We determine the pressure at which AlNiRu2 (Heusler) has a Fermi velocity of 2.79 ×10⁵ m/s. The tolerance is 0.01 ×10⁵ m/s. Calculations use PBEsol as implemented in VASP 6.6.1. Calculations are available only at 0, 2, 4, 6 and 8 GPa.

We start at 0 GPa. This gives 2.77 ×10⁵ m/s. The first run used a setting at one end of the range and gave a value that is too low. Only settings on one side remain. The next run therefore uses 4 GPa, which gives 2.81 ×10⁵ m/s. A linear estimate places the target near 2.0 GPa. The closest available setting is 2 GPa. The run gives 2.79 ×10⁵ m/s. The search is complete after three runs, as this result lies within the tolerance.